Which of 12 crystals of space group R3m has a volume per atom of 22.47 Å³, within 0.80 Å³? Candidates were calculated one after another with PET-OMat-S in UPET 0.3.1. The table below lists the known mean atomic mass of each candidate.

```
candidate   mean atomic mass (u)
Si7Ge3                        41
Ni4AgAuSn2                    97
Zn2SeS                        60
Al4CdAs4S                     55
Ga2In5N7                      58
Si3C2                         22
Al3GaSb3As                    74
YAlAsP                        55
BeCd4Te4Se                   105
Si7SnC8                       26
In4Sb3As                     112
SrAsH                         55
```

Among crystals of space group R3m, a higher mean atomic mass has mostly gone with a larger volume per atom in earlier results. The search was guided by this relation. For In4Sb3As, the first candidate, the calculated volume per atom is 34.80 Å³. With the value above the target, we turned to Zn2SeS, whose mean atomic mass is lower at 60 u, giving 21.88 Å³. Since its value matches the target of 22.47 Å³ within the tolerance, this crystal is the one that was looked for.